# Pressure as a route to a target lattice parameter c in SrHfAl2O6 (P4/mmm)

Calculations with PBEsol in the unnamed code serve to find the pressure that brings the lattice parameter c of SrHfAl2O6 (P4/mmm) to 7.24 Å, to within 0.01 Å. Calculations are available only at 0, 5, 10 and 15 GPa, so the answer must be chosen from these settings.

At 15 GPa, the starting point, the result is 7.20 Å. Because pressure usually shortens the lattice parameters, a value that is too low calls for a move to 5 GPa. That setting gives 7.30 Å. From a linear estimate based on the last two runs, the target should lie near 11.0 GPa. The run at 10 GPa, the nearest available setting, gives 7.25 Å. With this result inside the tolerance, the search stops.